Among 10 crystals of space group P3m1, I searched for one with an effective electron mass of 0.14 mₑ, to within 0.01 mₑ, calculating candidates one by one with revPBE in FLEUR. I used structures relaxed with PBE as input for these calculations. Earlier calculations give the following minimum direct gap for the candidates:

| candidate | minimum direct gap (eV) |
|---|---|
| Zn2CdHgS4 | 0.8 |
| Al3As2P | 2.1 |
| ZnPbSeS | 1.8 |
| InAlN2 | 0.9 |
| Zn2TeSe | 0.5 |
| ZnSnSeS | 1.3 |
| CaGaGeH | 0.9 |
| TiSiC2 | 1.4 |
| Ca2CdHgS4 | 1.0 |
| LuYO3 | 4.3 |

In earlier results for crystals of space group P3m1, the minimum direct gap and the effective electron mass mostly rise together, with a larger minimum direct gap usually meaning a larger effective electron mass. This guides my choice.

The first candidate is ZnSnSeS, and its effective electron mass comes out as 0.43 mₑ. That is too high, so I take a crystal with a smaller minimum direct gap: Zn2CdHgS4, with 0.8 eV. It gives 0.12 mₑ. The value falls short, so the next candidate is InAlN2, with the larger minimum direct gap of 0.9 eV. I get 0.14 mₑ. The result is close enough to 0.14 mₑ, which makes this the crystal I was after.